## The minimum direct gap of crystals of space group Pm and the search for a target value

For a set of 13 crystals of space group Pm, the task is to find one with a minimum direct gap of 0.92 eV, within 0.07 eV. Candidates are calculated one by one with LDA in GPAW. Before these calculations, the structures were relaxed with a different method, rev-vdW-DF2.

Each candidate's mean atomic mass is known in advance and is given in the following table.

```
candidate    mean atomic mass (u)
Ge3PbSe3S                    86.8
Pb4Te2SeS                   149.4
WMo3Te4Se4                  108.2
Ge2Sn2TeS3                   75.8
WSiSb2O8                     48.6
AlB3N4                       14.4
W2Mo2Te5S3                  107.8
WMoSeS3                      75.8
Ge3SnSe2S2                   69.8
W2Mo2Te6SeS                 119.7
GeSnTeSe                     99.5
Ge5Sn3TeSe7                  87.5
Ge7SnTe3Se5                  87.8
```

Earlier results for crystals of space group Pm show that those with a higher mean atomic mass mostly have a smaller minimum direct gap. This was used to guide the choice of the next candidate.

For the first candidate, W2Mo2Te6SeS, the result is 0.82 eV. Since the value is too low, the next candidate is W2Mo2Te5S3, with a lower mean atomic mass of 107.8 u. Its result is 0.32 eV. Against the rule of thumb, W2Mo2Te5S3 gives a result further from the target. The mean atomic mass alone therefore does not decide the outcome, and the search goes on. Since the value is too low, the next candidate is Ge3PbSe3S, with a lower mean atomic mass of 86.8 u. Its result is 0.75 eV. The value lies below the target. The next candidate, Ge2Sn2TeS3, has a lower mean atomic mass of 75.8 u and gives 0.47 eV. The result of Ge2Sn2TeS3 goes against the rule of thumb and lies further from the target, so the mean atomic mass does not explain everything. The search continues. Since the value is too low, the next candidate is WSiSb2O8, with a lower mean atomic mass of 48.6 u. Its result is 1.98 eV. A straight line through the last two results suggests a mean atomic mass near 67.7 u. Of those remaining, Ge3SnSe2S2 (69.8 u) is closest, and it gives 0.93 eV. The search stopped here, since this crystal gives the required value within the tolerance.